Calculations with PET-MAD-S 1.6 in UPET are used to find which of 13 crystals of space group P-3m1 reaches a maximum zone-centre phonon frequency without LO shift of 487.02 cm⁻¹, within 20.00 cm⁻¹. We go through the candidates one by one.

We start from values found in earlier calculations. The following table gives the bulk modulus for each candidate.

<table>
<tr><th>candidate</th><th>bulk modulus (GPa)</th></tr>
<tr><td>Ge3SeS2</td><td>57.10</td></tr>
<tr><td>TaNb2C3</td><td>237.83</td></tr>
<tr><td>Rb4TiPtF12</td><td>30.91</td></tr>
<tr><td>SrAl2GaSi</td><td>54.30</td></tr>
<tr><td>Ge2PbSe3</td><td>55.40</td></tr>
<tr><td>SrHfBr2</td><td>36.02</td></tr>
<tr><td>InAuSn2</td><td>44.74</td></tr>
<tr><td>Cu9Au2Pt</td><td>137.59</td></tr>
<tr><td>GaInAg2O4</td><td>133.83</td></tr>
<tr><td>Hf6CN5</td><td>225.65</td></tr>
<tr><td>Nb4Si2CN</td><td>209.01</td></tr>
<tr><td>KTlCl2</td><td>19.43</td></tr>
<tr><td>TiNb2C3</td><td>240.14</td></tr>
</table>

For crystals of space group P-3m1, earlier results suggest a pattern. Where the bulk modulus is higher, the maximum zone-centre phonon frequency without LO shift is mostly higher as well. We let this guide the search. First in line is TaNb2C3. The calculated maximum zone-centre phonon frequency without LO shift is 564.36 cm⁻¹. The value is above the target. We therefore choose Nb4Si2CN, which has a lower bulk modulus of 209.01 GPa, and obtain 562.35 cm⁻¹. That is too high, so next we pick a crystal with a lower bulk modulus: Cu9Au2Pt, at 137.59 GPa. It gives 223.28 cm⁻¹. No crystal turned up this time. Taken together, the results and the search rule point to a bulk modulus between 137.59 GPa and 209.01 GPa. Yet every candidate still untried lies outside that interval. So the search closes here, and the best result remains that of Nb4Si2CN, with 562.35 cm⁻¹.